I wanted to know at which share of Zn replaced by Hg the shear modulus of ZnTe (zinc blende) reaches 15.2 GPa, within 0.5 GPa. I answered this with calculations using PBEsol in VASP. I can only run the calculation at the following settings: 0, 25, 50, 75 and 100 %.

A first calculation at 50 % gives 17.9 GPa. Since the result is too high and one run cannot show the direction, I ran a second calculation at 75 %. The result is 15.5 GPa. With 15.5 GPa at 75 %, the target is met after two runs.